Which of 14 crystals of space group I4/mmm that contain chlorine has a volume per atom of 42.6 Å³, to within 0.9 Å³? Calculations with SevenNet-l3i5 in SevenNet, one candidate at a time, answer this. We already have the mean atomic mass for all the candidates. It is given in the table below.

| candidate | mean atomic mass (u) |
|---|---|
| Na4MgTe2Cl2 | 49.2 |
| Cd4CCl4 | 67.1 |
| Al2ClF5 | 23.1 |
| Cs2CdCl4 | 74.3 |
| Ca3Cu2Cl2O4 | 34.7 |
| Li5Br4Cl | 39.0 |
| K2WBr2Cl4 | 62.6 |
| Cs2RbCl3 | 76.3 |
| Cs2CdCl2F2 | 69.6 |
| K5Br4Cl | 55.1 |
| Al2Cl5F | 31.3 |
| Na4ZnTe2Cl2 | 53.7 |
| Na5Br4Cl | 47.0 |
| Na4MnTe2Cl2 | 52.6 |

For crystals of space group I4/mmm that contain chlorine, previous results suggest that the volume per atom is usually larger when the mean atomic mass is higher. This steers the search. Starting with Na5Br4Cl, the result is 26.7 Å³. Too low, then, so we look for a higher mean atomic mass and pick Cs2RbCl3 (76.3 u). The result is 42.5 Å³. With 42.5 Å³, Cs2RbCl3 meets the target of 42.6 Å³, after two runs in total.